### Steering the density of Sc5InN6 (P2/m) with the strain along [010] under uniaxial stress

The goal is to find the strain along [010] under uniaxial stress at which the density of Sc5InN6 (P2/m) comes to 5.03 g/cm³, give or take 0.01 g/cm³. The tool for this is PBE, run in VASP 6.6.1. Runs were possible at a fixed set of values, namely -2, -1, 0, +1 and +2 %.

The search begins at 0 %, which gives 4.97 g/cm³. A known effect guides the next step: stretching a crystal usually lowers its density. The value so far is too low. So the search moves to -2 %. That run gives 5.03 g/cm³. The value falls within the tolerance. With two runs, the search is complete.